### Tuning the volume per atom of Ga2In3As5 (Cm) through the biaxial strain in the (100) plane

Using GPAW 26.7.0 with PBE, we search for the biaxial strain in the (100) plane at which the volume per atom of Ga2In3As5 (Cm) equals 26.41 Å³ to within 0.05 Å³. Keep in mind that runs are possible at -3, -2, -1 and 0 % and at no other settings.

We start with 0 % and obtain 27.13 Å³. The result is too high. Physics helps with the next choice here: stretching a crystal usually gives it more volume. Following this, we move to −2 %, which gives 26.42 Å³. This is within the tolerance, so the search ends here.